Out of 11 films with (11-20) faces we seek one whose surface energy is 2.20 J/m² to within 0.08 J/m², computing the surface energy for one candidate at a time with LDA in GPAW. The table below summarises the mean nearest-neighbour distance for each candidate, taken from earlier calculations.

```
candidate        crystal structure   film  mean nearest-neighbour distance (Å)
MoP(11-20)                 WC type  6.4 Å                                 2.38
Cd3Te2Se(11-20)               P3m1  8.9 Å                                 2.64
Cd2TeSe(11-20)                P3m1  8.8 Å                                 2.60
AlP(11-20)                wurtzite  3.9 Å                                 2.28
VBC(11-20)                   P-6m2  4.1 Å                                 1.78
Y3C2Br(11-20)                P-3m1  5.4 Å                                 2.41
NaNbSeS(11-20)               P-6m2  3.4 Å                                 2.54
Pb2TeSe(11-20)                R-3m  8.8 Å                                 2.87
InAgAsI(11-20)                 R3m  8.6 Å                                 2.57
BaCuP(11-20)              P6_3/mmc  4.1 Å                                 2.47
ZnGaNiBi(11-20)               P3m1  8.1 Å                                 2.42
```

The choice of candidates is guided by a trend seen in earlier results for films with (11-20) faces: where the mean nearest-neighbour distance is larger, the surface energy is mostly lower.

1. We start with Pb2TeSe(11-20). Its surface energy comes out as 0.42 J/m².
2. The value is too low. We move to a smaller mean nearest-neighbour distance and take AlP(11-20) (2.28 Å), which gives 0.87 J/m².
3. The value is too low, so the search turns to a smaller mean nearest-neighbour distance: VBC(11-20), at 1.78 Å, gives 2.25 J/m².

That is within the tolerance, so this is the crystal the search was meant to find.